This search targets a formation energy of −0.31 eV/atom (within 0.02 eV/atom) for AlCu (C2/m) by varying the share of Cu replaced by Ni. All runs use PBE in the unnamed plane-wave code. Only the settings 0, 20, 60, 80 and 100 % could be computed, so the answer has to be chosen from among them.

I start at 60 % and obtain −0.46 eV/atom. This is too low, and a single run does not show which direction to take, so I run a second calculation at 20 %. It gives −0.30 eV/atom. This is close enough to −0.31 eV/atom to meet the tolerance, and I stopped there.